Finding the share of Se replaced by S that gives TiCrSe3 (single layer) a target lattice parameter a

For TiCrSe3 (single layer), find the share of Se replaced by S that gives a lattice parameter a of 3.4539 Å, within 0.0080 Å. Method PET-OMat-S, program UPET. Runs are possible only at 0, 16.7, 66.7, 83.3 and 100 %.

Run 1, at 66.7 %, gives 3.4931 Å. Too high. A second run at 83.3 % shows which way to go. It gives 3.4574 Å. The target of 3.4539 Å is met within tolerance, so the search stops here.